Calculations with PET-OMAD-S in UPET were used to find the share of Sn replaced by Si at which the mean nearest-neighbour distance of Sn (diamond) came to 2.698 Å, to within 0.020 Å. Runs were available for 0, 12.5, 62.5, 75 and 100 %, and only for these.

The search began at 0 %, which gave 2.827 Å.

The value from the first run was too high. That run had used an extreme setting, so all remaining settings lay on one side of it, and 62.5 % came next, giving 2.465 Å.

The straight line through the last two points crossed the target at about 22 %. At 12.5 %, the nearest setting, the result was 2.704 Å.

Since this met the target within the tolerance, the search was complete after three runs.